Biaxial strain in the (001) plane required for a target mean nearest-neighbour distance in ZrHf2V (Imm2)

Goal: a mean nearest-neighbour distance of 2.7923 Å for ZrHf2V (Imm2), within 0.0010 Å, set by biaxial strain in the (001) plane. All runs are PET-OMat-S calculations in UPET. Only the following settings are available for runs: -1, -0.5, 0, +0.5 and +1 %.

The first run, at 0 %, gives 2.8020 Å. The value is too high. Since stretching a crystal usually moves its atoms apart, the next run uses -0.5 %, which gives 2.7970 Å. A linear estimate from the last two runs puts the target at about -0.97 %. The run at -1 %, the closest setting, gives 2.7922 Å. The result lies within the tolerance, and no further runs are needed.